Mean nearest-neighbour distance of BaZrO3 (cubic perovskite) as a function of pressure

The aim is to find the pressure at which BaZrO3 (cubic perovskite) has a mean nearest-neighbour distance of 2.263 Å, within 0.003 Å. Method: PBE in VASP 6.6.1. The available settings are 0, 3, 6 and 12 GPa, and no others can be run.

At 12 GPa the result is 2.241 Å.

So far the result is too low. Because pressure usually brings the atoms closer together, the search moves to 3 GPa, which gives 2.279 Å.

A linear estimate from the last two runs puts the target near 6.8 GPa. The closest setting, 6 GPa, gives 2.265 Å.

This meets the target of 2.263 Å within the tolerance, and the search ends after three runs.

The runs, in the order in which they were carried out, are as follows.

\begin{tabular}{lr}
\hline
pressure (GPa) & mean nearest-neighbour distance (Å) \\
\hline
12 & 2.241 \\
3 & 2.279 \\
6 & 2.265 \\
\hline
\end{tabular}